Calculations with PBEsol in FLEUR are used to determine the pressure at which CdSe (zinc blende) reaches a band gap of 0.644 eV, allowing a deviation of 0.010 eV. Calculations are available only at 0, 2, 4, 6 and 8 GPa, so the answer can be given only in terms of these settings.

Starting at 0 GPa, the first run returns 0.474 eV. The opening run used a setting at the limit of the range, and its value turned out to be too low. This left only one side of the range open, so the search moved on to 4 GPa, where the value was 0.599 eV. A linear estimate based on the last two runs puts the target near 5.4 GPa. Since the closest setting available is 6 GPa, the run is made there, with a result of 0.650 eV. This falls within the tolerance around the target of 0.644 eV, so the search closes after three runs.